The goal is a volume per atom of 10.531 Å³ for TiO2 (P4_2/mnm), within 0.030 Å³. We vary the pressure and calculate each setting with PET-OMat-S in UPET. We can run the calculations only at 0, 3, 6 and 12 GPa.

We start at 0 GPa and get 10.702 Å³.

The current value is too high. Physics tells us that pressure lowers the volume per atom. On that basis we pick 3 GPa next and get 10.550 Å³. This lies within the tolerance, so the search stops here after two runs.